At which biaxial strain in the (001) plane does the in-plane stress of ScInN2 (C2/m) come to 3.705 GPa, within 0.400 GPa? We determine this with PET-MAD-S 1.6 in UPET 0.3.1. Calculations are possible at -1, -0.5, +0.5 and +1 % and at no intermediate or further settings.

A first calculation at −0.5 % gives −1.935 GPa. So far the result is too low, and more stretching needs more tensile stress. The search therefore continues with +1 % and obtains 3.497 GPa. With this value inside the tolerance, no further run is needed.